We search 9 crystals that contain oxygen for a band gap of 2.263 eV, within 0.200 eV. Candidates are calculated one by one with PBEsol+D3(BJ) in GPAW. Before these calculations, each structure was relaxed with LDA.

The table gives the known mean atomic mass of each candidate.

```
candidate,mean atomic mass (u)
GaInCu2O4 (P2/m),47
CaMgSi2O6 (C2/c),22
CaZnSi2O6 (C2/c),26
In2Si2O7 (C2/m),36
KLaO2 (R-3m),53
In2CuGeO6 (P-6m2),46
MgZnO2 (R-3m),30
NaAlH2CO5 (Imma),14
SiO2 (Cc),20
```

For crystals that contain oxygen, earlier results show that a higher mean atomic mass mostly goes with a smaller band gap. This guides the choice. Starting with CaZnSi2O6, we obtain 4.280 eV. Since the value is too high, the next candidate has a higher mean atomic mass. That is In2CuGeO6, with 46 u. Its result is 0.000 eV. With a straight line through the last two results, we expect the target near a mean atomic mass of 35 u. We take In2Si2O7 (36 u) and get 3.080 eV. The search ends without a match. By the results so far and the search rule, the wanted crystal should have a mean atomic mass between 36 u and 46 u. No untried candidate lies in that range. The closest result was In2Si2O7's, at 3.080 eV.